# Picking a crystal from crystals that contain lithium by its band gap

Which of 14 crystals that contain lithium had a band gap of 1.1 eV, within 0.1 eV? To find out, we calculated the band gap of one candidate at a time, using PBEsol in VASP.

Before starting, we collected the mean nearest-neighbour distance of every candidate from earlier calculations, as shown in the following table.

| candidate | mean nearest-neighbour distance (Å) |
|---|---|
| LiTa2CuO6 (R3) | 1.9598 |
| LiGaS2 (R-3m) | 2.4916 |
| LiSnBO4 (I-4) | 1.6186 |
| Li2Zn2PN (P-4m2) | 2.2301 |
| Li3Bi (Fm-3m) | 2.8773 |
| Li2Nb3TeS6 (Amm2) | 2.4706 |
| Li2AgSn (Heusler) | 2.7753 |
| Li6SeC (R-3m) | 2.1835 |
| NaLi2AgH8N4 (C2) | 1.3079 |
| Li2AlCuAs2 (R3m) | 2.4400 |
| LiHg3 (Cu3Au type) | 3.0827 |
| Li2H2SeO5 (P2_1) | 1.5146 |
| LiAlCu2 (Heusler) | 2.5200 |
| Li2Sn2O5 (Ccc2) | 1.9365 |

Among crystals that contain lithium, a larger mean nearest-neighbour distance had mostly gone together with a smaller band gap in earlier results. This pattern helped us decide which candidate to try.

The search started with Li2AgSn. The calculation gave 0.0 eV. This was too low, so next we chose a crystal with a smaller mean nearest-neighbour distance: Li2AlCuAs2, whose mean nearest-neighbour distance is 2.4400 Å. It gave 0.0 eV. Too low. We moved to a crystal with a smaller mean nearest-neighbour distance and chose LiTa2CuO6, at 1.9598 Å. Its result was 1.1 eV. Since this matched the target of 1.1 eV closely enough, we had found the crystal we wanted.